Searching crystals of space group P-31m that contain oxygen for a target lattice parameter a

We look for a crystal among 11 crystals of space group P-31m that contain oxygen whose lattice parameter a is 5.6264 Å, to within 0.0400 Å. Candidates are calculated one by one with SevenNet-0 in SevenNet.

The table below gives the mean atomic mass of every candidate, which is known beforehand.

| candidate | mean atomic mass (u) |
|---|---|
| CaSb2O6 | 42.2 |
| Cu5Pb2O6 | 63.7 |
| ZrGe2O6 | 36.9 |
| NiSb2O6 | 44.2 |
| SrBi2O6 | 66.8 |
| Na5Pb2O6 | 48.1 |
| PbAs2O6 | 50.3 |
| NiP2O6 | 24.1 |
| PbSb2O6 | 60.7 |
| BaSb2O6 | 53.0 |
| NiAs2O6 | 33.8 |

In earlier results for crystals of space group P-31m that contain oxygen, the lattice parameter a was mostly larger when the mean atomic mass was higher. The next candidate is chosen with this in mind. The first candidate is ZrGe2O6, whose lattice parameter a comes out at 4.9328 Å. Since the value falls short of the target, BaSb2O6 was taken next because of its higher mean atomic mass of 53.0 u. The result is 5.3938 Å. A straight line through the two latest results meets the target at a mean atomic mass of about 61.1 u, so the next candidate is PbSb2O6, at 60.7 u. It yields 5.3805 Å. PbSb2O6 moves the result away from the target, against what its mean atomic mass would suggest. The search continues with this in mind. Since the value falls short of the target, SrBi2O6 was taken next because of its higher mean atomic mass of 66.8 u. The result is 5.6428 Å. The search therefore ends with this crystal.